**The band gap of crystals of two elements and the search for a target value**

This search looked for a crystal among 13 crystals of two elements with a band gap of 1.3 eV, within 0.1 eV. The band gap was computed one candidate at a time, with PBE in VASP 6.6.1. Before these calculations, all structures had been relaxed with r2SCAN.

The known mean atomic mass of the candidates is listed in the next table.

```json
[
  {"candidate": "SiO2", "structure": "rutile", "mean atomic mass (u)": 20.0},
  {"candidate": "AuPd", "structure": "R-3m", "mean atomic mass (u)": 151.7},
  {"candidate": "Si5Ge3", "structure": "Cm", "mean atomic mass (u)": 44.8},
  {"candidate": "CaAu3", "structure": "I4/mmm", "mean atomic mass (u)": 157.7},
  {"candidate": "Mo2N", "structure": "rutile", "mean atomic mass (u)": 68.6},
  {"candidate": "SnO2", "structure": "Pbcn", "mean atomic mass (u)": 50.2},
  {"candidate": "LaAu", "structure": "Cmcm", "mean atomic mass (u)": 167.9},
  {"candidate": "GeO2", "structure": "rutile", "mean atomic mass (u)": 34.9},
  {"candidate": "K2O", "structure": "antifluorite", "mean atomic mass (u)": 31.4},
  {"candidate": "In2O3", "structure": "Ia-3", "mean atomic mass (u)": 55.5},
  {"candidate": "CaTe2", "structure": "Pa-3", "mean atomic mass (u)": 98.4},
  {"candidate": "Ta5V", "structure": "P2/m", "mean atomic mass (u)": 159.3},
  {"candidate": "Si3Ge5", "structure": "Pm", "mean atomic mass (u)": 55.9}
]
```

Earlier results for crystals of two elements showed that those with a higher mean atomic mass mostly had a smaller band gap, and this was used to guide the choice of candidates.

The first candidate was K2O, with a calculated band gap of 1.9 eV.

To bring the value down, a candidate with a higher mean atomic mass was needed. The choice was In2O3, at 55.5 u, and its result was 1.1 eV.

The last two results, joined by a straight line, pointed to a mean atomic mass of about 49.5 u. The next candidate was therefore SnO2, with 50.2 u, and it gave 1.4 eV.

The result was within the tolerance, so this crystal was the one looked for.